Search over share of O replaced by Se for a chosen density of BaO (rock salt)

Target: a density of 5.10 g/cm³ for BaO (rock salt), within 0.02 g/cm³. Setting varied: share of O replaced by Se. Each run is calculated with PBEsol in VASP 6.6.1. Runs are available only at the following settings: 0, 25, 50, 75 and 100 %.

Starting at 0 %, the run returns 6.16 g/cm³. With the first run at an end of the range and its value too high, only one direction is left to explore. The workflow continues with 50 %: 5.28 g/cm³.

The result moved toward the target but fell short, so the next run is at 75 %, further on. It gives 5.15 g/cm³. The last step was in the right direction but short of the target. The run at 100 % yields 5.11 g/cm³. With this result inside the tolerance, the workflow finishes after four runs.